**Minimum direct gap of WMoSe2S2 (P3m1) as a function of biaxial strain in the (0001) plane**

For WMoSe2S2 (P3m1), the minimum direct gap is to be brought to 1.79 eV within 0.02 eV by choosing the biaxial strain in the (0001) plane. Runs use HSE06@PBE in GPAW. Crystal structures were relaxed with PBE+D3(BJ) before these calculations. Runs are possible only at 0, +1, +2 and +3 %.

First run at 0 %: the result is 2.11 eV. Since the first run sat at the edge of the available settings and its value was too high, the remaining settings all lie on one side. Of these, +2 % is tried next and gives 1.88 eV.

A straight line through the two latest points meets the target at roughly +2.8 %. Next is +3 %, the nearest available, giving 1.78 eV. That meets the target of 1.79 eV within the tolerance, so no further runs are needed.